We want to know the biaxial strain in the (0001) plane at which AlGaPN (P3m1) has an in-plane stress of 3.86 GPa, to within 0.50 GPa. The runs below were done with PBE in GPAW. Results can be looked up for the settings -2, -1, +1 and +2 %, but not for any intermediate setting.

We start at +1 %, which gives 2.15 GPa.

Given that the value is too low and that more stretching needs more tensile stress, the appropriate next setting is +2 %. It yields 4.17 GPa.

This meets the target within the tolerance. In total the search took two runs.

An interpolation between the runs suggests that exactly 3.86 GPa corresponds to about +1.85 %.